The aim is to find, among 9 films that contain fluorine, one with an ionisation energy of 7.7 eV to within 0.1 eV. I compute the ionisation energy for one candidate at a time using LDA in GPAW.

For each candidate, earlier calculations provide the mean nearest-neighbour distance, which I list below.

<table>
<tr><th>candidate</th><th>crystal structure</th><th>film</th><th>mean nearest-neighbour distance (Å)</th></tr>
<tr><td>MgZnF4(100)</td><td>Cmmm</td><td>12.9 Å</td><td>1.939</td></tr>
<tr><td>NaYF4(11-20)</td><td>R-3m</td><td>7.7 Å</td><td>2.158</td></tr>
<tr><td>RbGaF4(100)</td><td>I-4m2</td><td>14.8 Å</td><td>1.962</td></tr>
<tr><td>NaBiF4(11-20)</td><td>R-3m</td><td>8.0 Å</td><td>2.206</td></tr>
<tr><td>NaF(001)</td><td>rock salt</td><td>9.0 Å</td><td>2.253</td></tr>
<tr><td>RbKF2(001)</td><td>–</td><td>11 Å, K at the surface</td><td>2.598</td></tr>
<tr><td>LuOF(0001)</td><td>R-3m</td><td>18.6 Å</td><td>2.226</td></tr>
<tr><td>RbF(001)</td><td>rock salt</td><td>5.5 Å</td><td>2.654</td></tr>
<tr><td>BaCuTeF(100)</td><td>P4/nmm</td><td>4.3 Å</td><td>2.523</td></tr>
</table>

For films that contain fluorine, earlier results indicate that the ionisation energy is mostly lower where the mean nearest-neighbour distance is larger. This guides my choice.

I start with NaBiF4(11-20), whose ionisation energy comes out as 6.5 eV. With the result below the target, I move to RbGaF4(100), whose mean nearest-neighbour distance of 1.962 Å is smaller. The calculation gives 8.8 eV. The last two results, joined by a straight line, place the target at a mean nearest-neighbour distance of roughly 2.079 Å. I take NaYF4(11-20), whose mean nearest-neighbour distance of 2.158 Å is closest, and obtain 7.7 eV. NaYF4(11-20) meets the target with 7.7 eV, reached after three runs.